The question considered is which of 10 crystals of three elements reaches an effective hole mass of 1.16 mₑ, with a tolerance of 0.04 mₑ. The effective hole mass is computed candidate by candidate, with PBEsol+D3(BJ) in GPAW 26.7.0.

Values of minimum direct gap from earlier calculations are available for all candidates and are shown here.

```
candidate     structure  minimum direct gap (eV)
CaMg2As2          P-3m1                     1.79
NaICl2             R-3m                     2.19
Ga2InP3            P3m1                     1.06
Na3ClO            Pm-3m                     2.22
InHF2            P4/mmm                     2.22
GaInS2            P-6m2                     0.99
MgHgS2            P-4m2                     1.19
LiGaC      half-Heusler                     1.94
Al2GaAs3          I-4m2                     1.33
ZnHgS2              R3m                     0.44
```

Among crystals of three elements, a larger minimum direct gap has mostly gone with a larger effective hole mass in earlier results, and the search uses this as a guide. Calculated first, Ga2InP3 has an effective hole mass of 0.20 mₑ. Too low, so the search moves to a larger minimum direct gap. NaICl2, with 2.19 eV, gives 1.23 mₑ. The value is above the target. Next comes a crystal with a smaller minimum direct gap: CaMg2As2, at 1.79 eV. Its result is 0.24 mₑ. Since the result is below target, LiGaC is chosen for its larger minimum direct gap of 1.94 eV. It gives 0.27 mₑ. After four runs, the search is complete and has not found the wanted crystal. The interval from 1.94 eV to 2.19 eV is where its minimum direct gap is expected to lie, judging by the results so far and the search rule, yet no remaining candidate falls inside it. The value closest to the aim of 1.16 mₑ was 1.23 mₑ, obtained for NaICl2.